### Finding the strain along [0001] under uniaxial stress that gives SrCaTeS (R3m) a chosen minimum direct gap

The aim is to find the strain along [0001] under uniaxial stress that brings the minimum direct gap of SrCaTeS (R3m) to 2.303 eV within 0.006 eV. We calculate this with PBE in Quantum ESPRESSO. We compute this quantity only at -2, -1, 0, +1 and +2 %.

A first calculation at −2 % gives 2.332 eV. Because the first run sits at an extreme setting and its value exceeds the target, every remaining candidate lies on one side. The next run uses 0 % and yields 2.272 eV. A linear estimate from the last two runs puts the target near −1.0 %, so we run at −1 %, the closest available setting, and obtain 2.302 eV. This run satisfies the tolerance and completes the search.